## Matching a required ionisation energy within a set of films that contain oxygen

From 13 films that contain oxygen, a crystal is to be identified whose ionisation energy is 6.65 eV, within 0.20 eV. The ionisation energy is obtained one candidate at a time from HSEsol calculations in VASP. All calculations use crystal structures that had previously been relaxed with PBEsol. The values of band gap from earlier calculations are collected in the following table.

```
candidate      crystal structure                    film  band gap (eV)
ZrTiO4(100)                I-4m2                   3.9 Å            5.3
TaAlO4(001)                    –  10 Å, O at the surface            4.5
Lu2O3(10-11)               P-3m1                   8.1 Å            4.8
Al2CO(11-20)               P-6m2                   8.6 Å            3.2
SiGeN2O(010)                  Cm                   7.5 Å            3.1
TiSiN2O(010)                  Cc                   8.7 Å            3.0
TiGe2O6(001)                  C2                  11.6 Å            5.3
SiGeO4(100)              P-42_1m                   4.3 Å            5.0
ZnO(10-10)              wurtzite                  11.2 Å            2.4
BaZnSO(100)                 Cmcm                   3.9 Å            3.8
WO3(11-20)                P6/mmm                   8.6 Å            1.7
Al2O3(100)                  C2/m                  11.5 Å            6.1
GaCuO2(11-20)           P6_3/mmc                   4.5 Å            2.0
```

Earlier results for films that contain oxygen show that those with a larger band gap mostly have a higher ionisation energy. This guides the choice of candidates. Starting with TiSiN2O(010), the calculated ionisation energy is 5.98 eV. The value is too low. Taking BaZnSO(100) next, whose band gap is 3.8 eV and thus larger, gives 5.65 eV. The result for BaZnSO(100) moved away from the target, contrary to the rule of thumb. The band gap is therefore not all that determines the result. The search continues. As the value falls short of the target, the next candidate should have a larger band gap. This is Lu2O3(10-11), at 4.8 eV, which gives 6.65 eV. This lies within the tolerance, and the crystal is accordingly the one sought.